Finding the biaxial strain in the (010) plane at which RhRu (P2/m) reaches a target density of states at the Fermi level

Find the biaxial strain in the (010) plane at which RhRu (P2/m) has a density of states at the Fermi level of 1.135 states/eV per atom, within 0.005 states/eV per atom. The runs use PBE in SIESTA. Runs are possible only at 0, +0.75, +1.5 and +2.25 %.

Run 1, at 0 %, gives 1.108 states/eV per atom.
Since the first run sat at the end of the range and came out too low, the search can move in one direction only. Step: +1.5 %, giving 1.169 states/eV per atom.
Drawing a straight line through the last two points puts the target near +0.66 %. We run the nearest setting, +0.75 %, and get 1.135 states/eV per atom.
This lies within the tolerance, so the search ends after three runs.